For MgNiH2 (P4/mmm), the biaxial strain in the (001) plane is varied until the volume per atom is 8.985 Å³ within 0.010 Å³. Each run is a PBE calculation in CP2K 2026.2. Calculations are available at 0, +1, +2 and +3 % and at no other settings.

At 0 % the result is 8.814 Å³. Stretching a crystal usually gives it more volume. With the current value too low, that points to +2 %, which gives 8.989 Å³. Target reached within the tolerance after two runs, so no further runs are needed.